### Band gap screening of crystals that contain phosphorus against a target value

Using SIESTA with WC, the band gap is calculated for candidates from 9 crystals that contain phosphorus, one at a time, until one reaches 1.321 eV within 0.050 eV. The search is guided by the mean atomic mass, which is already known for all candidates:

| candidate | structure | mean atomic mass (u) |
|---|---|---|
| Al2SbP | P3m1 | 52 |
| AlGaIn2P4 | Pm | 56 |
| LiZn4Bi2P | P4/mmm | 90 |
| Al7Sb2As2P3 | R3m | 48 |
| Al6AsP5 | C222 | 33 |
| Ga3In2Sb4P | R3m | 96 |
| Li2ZnCdP2 | R3m | 42 |
| AlInP2 | Pmn2_1 | 51 |
| Al5Sb2P3 | R3m | 47 |

For crystals that contain phosphorus, previous results indicate that the band gap is mostly smaller where the mean atomic mass is higher, and the search makes use of this. Starting with Li2ZnCdP2 gives a band gap of 0.981 eV. The value falls short of the target, so the next candidate should have a lower mean atomic mass. Al6AsP5, at 33 u, gives 1.334 eV. That matches the target of 1.321 eV to within tolerance, so this crystal is the one sought, found after two runs.